To find which of 14 crystals of three elements reaches a volume per atom of 14.1 Å³ within 0.4 Å³, candidates are calculated in turn with PBE in Quantum ESPRESSO.

Each candidate's mean atomic mass, which is already available, is given in the table below.

```
candidate  structure  mean atomic mass (u)
ZnRh2Ge3        Fmm2                  81.5
MgGeO3           R32                  29.0
Zn2Ga2Au        Ccc2                  93.4
La4Y2O9         C2/m                  58.5
BaNa4N2     I4_1/amd                  36.8
Mg2HgO3         Immm                  49.5
V2PC          P4/mmm                  36.2
WMoSe6          P4mm                  94.2
SiAs2O5       Cmc2_1                  32.2
LaRu2P2       I4/mmm                  80.6
AgIO3           P6_3                  56.6
ZnCr2S4       spinel                  42.5
PdIr4Si        P-6m2                 150.6
VCrO4           Imma                  27.8
```

Among crystals of three elements, a higher mean atomic mass has mostly gone together with a larger volume per atom in earlier results, and the search uses this as a guide.

Starting with ZnCr2S4, we obtain 18.0 Å³. As the result exceeds the target, we turn to a crystal with a lower mean atomic mass, namely VCrO4 (27.8 u), which yields 11.3 Å³. Joining the last two results with a straight line points to a mean atomic mass of about 33.9 u. Among those still untried, SiAs2O5 (32.2 u) is nearest, and its result is 14.1 Å³. That value is close enough to the target of 14.1 Å³, so this crystal is the one sought.